Which pressure gives TaAsO4 (Cmmm) the wanted band gap

Runs with HSE06@PBE in GPAW determine at which pressure the band gap of TaAsO4 (Cmmm) equals 1.765 eV, within 0.009 eV. A relaxation with PBEsol precedes these calculations and supplies the crystal structures. The search is limited to the settings 0, 1.5, 3 and 4.5 GPa.

The first run, at 0 GPa, gives 1.854 eV.

The first run uses a setting at the end of the available range and gives a value that is too high. Only settings on one side remain, so the next run uses 3 GPa, which gives 1.681 eV.

A straight line through the two latest results meets the target near 1.5 GPa, so the next run uses 1.5 GPa and returns 1.768 eV.

That is within the tolerance, which ends the search after three runs.